The question is which of 15 crystals of space group Fm-3m has a shear modulus of 106.7 GPa, within 5.0 GPa. The shear modulus is calculated for one candidate at a time with r2SCAN in VASP. The following table lists the previously calculated volume per atom of each candidate.

```
candidate  volume per atom (Å³)
CsGaCl3                    29.0
WMo3                       15.8
SrNb2PbO6                  13.3
VCr3                       11.6
HfVF6                      16.6
K2ReI6                     40.9
Ca2NbAlO6                  11.3
Ti6AlSnC2                  14.8
HfTiCl6                    30.0
InW3                       16.9
Rh7W                       14.0
Ba2YNbO6                   15.1
Ca6AuSiN2                  22.2
Rb2PtH6                    17.1
Rb2NbSbO6                  13.1
```

The choice was guided by a trend seen in earlier results for crystals of space group Fm-3m: a larger volume per atom mostly comes with a lower shear modulus. A first calculation for InW3 yields 57.8 GPa. This is too low, so a crystal with a smaller volume per atom is taken next: Ca2NbAlO6, with a volume per atom of 11.3 Å³. It gives 113.7 GPa. A straight line through the last two results puts the target at a volume per atom of about 12.0 Å³. Of the remaining candidates, VCr3 comes nearest (11.6 Å³), and it gives 106.0 GPa. With the target of 106.7 GPa matched within tolerance, the search ends at this crystal after three runs.